The question here is at which shear strain between [11-20] and [0001] the mean nearest-neighbour distance of GeSn2Se3 (P-3m1) reaches 2.925 Å, within 0.003 Å. We answer it with PBE calculations in VASP 6.6.1. The settings we can run are 0, +1.5, +3 and +4.5 %, and those are the only ones available to us.

First we try 0 %. The result is 2.942 Å.

Starting at the edge of the available settings gave a value above what we want. Nothing lies past that edge, so the search can only continue inward, with +1.5 %. That run gives 2.924 Å. That falls within the tolerance, so we are done.